The goal is an ionisation energy of 8.4 eV, with a tolerance of 0.1 eV, among 8 sheets that contain molybdenum. We work through them one by one with PBEsol calculations in GPAW. We took the structures as relaxed with PBE and then ran the calculations on them.

From earlier calculations, we already know the band gap of each candidate:

| candidate | band gap (eV) |
|---|---|
| Mo3Se2S4 | 1.6 |
| WMoTe4 | 1.0 |
| MoSe2 | 1.4 |
| WMo2S6 | 1.6 |
| MoO3 | 1.8 |
| MoS3 | 1.1 |
| WMoSe4 | 1.5 |
| WMoTe2Se2 | 1.2 |

For sheets that contain molybdenum, the band gap and the ionisation energy have mostly risen together in earlier results: a larger band gap, a higher ionisation energy. That tells us where to look next.

First we calculate MoSe2. The result is 5.4 eV.

The result is below the target, so we pick a crystal with a larger band gap, namely Mo3Se2S4 at 1.6 eV, and get 5.7 eV.

We're under the target, so the next candidate should have a larger band gap. MoO3 has 1.8 eV, and it comes out at 8.5 eV.

This is close enough to the target of 8.4 eV, so the search can stop with this crystal.